# Locating the share of Sn replaced by Si that gives SnC (zinc blende) a chosen volume per atom

This brief seeks the share of Sn replaced by Si that brings the volume per atom of SnC (zinc blende) to 13.66 Å³ within 0.30 Å³, using PET-MAD-S 1.6 in UPET. The available settings are limited to 0, 25, 50, 75 and 100 %.

At 50 %, the first result is 13.00 Å³. The value is too low. With only one run the direction is unknown, so a second run follows at 75 %, giving 11.66 Å³.

The last step went the wrong way, so the next run is at 0 %, on the other side. It gives 16.10 Å³. The results at 0 % and 50 % lie either side of the target, so 25 % comes next. It returns 14.46 Å³. Neither 25 % nor 50 %, adjacent among the available settings, lands within the tolerance of the target value, though 13.66 Å³ lies between their results. Closest: 50 %, giving 13.00 Å³. Interpolating linearly gives roughly 39 %.

Table of runs, in order of execution:

```
share replaced (%),volume per atom (Å³)
50,13.00
75,11.66
0,16.10
25,14.46
```